The question is which pressure brings the density of NbAu2 (P6/mmm) to 16.87 g/cm³, within 0.04 g/cm³. Each run uses PBEsol in the unnamed plane-wave code. Only the settings 0, 4, 8 and 12 GPa are available for runs.

Run one: 4 GPa, with 16.31 g/cm³.

The current value is too low. As pressure raises the density, the search steps to 8 GPa and obtains 16.59 g/cm³.

The last two runs, joined by a straight line, point to about 12.0 GPa. 12 GPa is the closest available and gives 16.85 g/cm³.

That meets the target of 16.87 g/cm³ within tolerance. The search stops here, after three runs.